This search uses PBEsol+D3(BJ) in the unnamed code to find the volume per atom at which PbSe (rock salt) reaches a pressure of -0.2 GPa within 0.2 GPa. Only a fixed set of settings is available for the runs, namely 26.145, 27.295, 27.78, 28.207 and 28.324 Å³.

A first run at 28.324 Å³ returns -2.0 GPa. The result so far is too low. Since a smaller volume means a higher pressure, the next setting should lie on the side that corrects this, so we ran 28.207 Å³, which gave -1.8 GPa.

The last two runs define a straight line, and it meets the target at about 27.27 Å³. Since 27.295 Å³ is the nearest setting we can use, we run there and find -0.1 GPa. That is close enough to the target of -0.2 GPa, and no further runs were needed. In total the search took three runs.

Here are the same runs again as a table, in the order in which they were made.

| volume per atom (Å³) | pressure (GPa) |
|---|---|
| 28.324 | -2.0 |
| 28.207 | -1.8 |
| 27.295 | -0.1 |